## A search of crystals of space group Cmmm for a given electronic permittivity

Calculations with PBEsol in Quantum ESPRESSO are used to search 10 crystals of space group Cmmm for one with an electronic permittivity of 4.122, within 0.100. Only one candidate is calculated at a time.

The minimum direct gap of each candidate is known from earlier calculations and is listed in the table below.

```
candidate  minimum direct gap (eV)
TlBiCl4                       1.56
BiSbO4                        1.86
HfTi3O8                       2.11
Mg5ZnO6                       3.84
Si3GeO8                       3.87
ZrHf2TiO8                     2.65
ZrGe3O8                       1.87
Ta2O5                         2.79
Si3SnO8                       3.37
ZrSi3O8                       2.88
```

For crystals of space group Cmmm, earlier results indicate that the electronic permittivity is mostly lower where the minimum direct gap is larger. This trend is used in choosing the next candidate. A first calculation is made for Si3GeO8, giving 3.663. This is too low, so a crystal with a smaller minimum direct gap is taken next: Si3SnO8, whose minimum direct gap is 3.37 eV. It gives 3.765. A straight-line estimate gives a minimum direct gap of approximately 1.62 eV for the target. Of the candidates left, TlBiCl4 lies nearest, at 1.56 eV, and a value of 4.132 is found. The search is concluded here, as this crystal gives the required value.